Screening crystals of space group Pm for a specified volume per atom

Among 10 crystals of space group Pm, a crystal is sought with a volume per atom of 13.80 Å³, within a tolerance of 0.50 Å³. The volume per atom of each candidate is calculated in turn with PET-OMat-S, using UPET.

Known values of the mean atomic mass for all candidates are collected in the table below.

```
candidate     mean atomic mass (u)
AlGa2BP2N2                      33
TiPdPt2Si3Ge                    88
NbCrW2AsP                      103
Al3Ga3In2N8                     39
Cs4SnPb3I12                    140
ZnCdSeS                         72
ZrNb2IrSi4                      73
TaSbO5                          55
Al2In2AsP3                      56
Co9CuAg2                        67
```

In earlier results for crystals of space group Pm, the mean atomic mass and the volume per atom mostly rise together, those with a higher mean atomic mass having a larger volume per atom. This serves as a guide to the choice.

The search begins with Cs4SnPb3I12, whose volume per atom is calculated to be 48.20 Å³.

This result is too high, so a crystal with a lower mean atomic mass is taken next: Al3Ga3In2N8, with a mean atomic mass of 39 u. It gives 12.32 Å³.

To raise the result, the search moves to a higher mean atomic mass, selecting Al2In2AsP3 (56 u). The value obtained is 24.19 Å³.

To lower the result, the search moves to a lower mean atomic mass, selecting TaSbO5 (55 u). The value obtained is 14.13 Å³.

This crystal thus satisfies the criterion, and the search ends here.